# Finding the share of Ba replaced by Sr that gives Ba3PbO (Pm-3m) a wanted volume per atom

We want the volume per atom of Ba3PbO (Pm-3m) to be 33.05 Å³, within 0.40 Å³, and vary the share of Ba replaced by Sr to get there. The calculations use PBE+D3(BJ) in CP2K. Only the following settings can be run: 0, 33.3, 66.7 and 100 %.

A first calculation at 33.3 % gives 31.89 Å³. Too low. One run alone does not tell which way to move, so a second run follows at 0 %, giving 33.82 Å³. The search ends without a match. The target 33.05 Å³ lies between the results for 0 % and 33.3 %, which are neighbouring settings, but neither result is within the tolerance. The closer one is 0 %, with 33.82 Å³. A straight line between the two results reaches the target at about 13 %.